**Matching a required effective electron mass within a set of crystals of space group Cmc2_1**

Among 10 crystals of space group Cmc2_1, the search looks for one with an effective electron mass of 0.17 mₑ, within 0.02 mₑ. Each candidate is calculated separately with PBEsol in GPAW 26.7.0.

Earlier calculations give the minimum direct gap of each candidate, listed below.

```
candidate  minimum direct gap (eV)
GePbO2                       1.704
Al3PN2                       2.490
Ag2SiTe3                     0.514
K2S3                         1.296
YAl2N3                       2.385
Si2P2S                       1.326
Cs2Te3                       0.518
La2TiGeO7                    2.748
Ag5SbS4                      0.610
Ca2YInSe5                    1.334
```

The choice of candidate follows a trend from earlier results for crystals of space group Cmc2_1: where the minimum direct gap is larger, the effective electron mass is mostly larger as well.

1. The search starts with K2S3, which gives 0.56 mₑ.
2. The result is too high, so the next candidate has a smaller minimum direct gap: Ag5SbS4, with 0.610 eV. It gives 0.18 mₑ.

This crystal meets the target of 0.17 mₑ, found after two runs.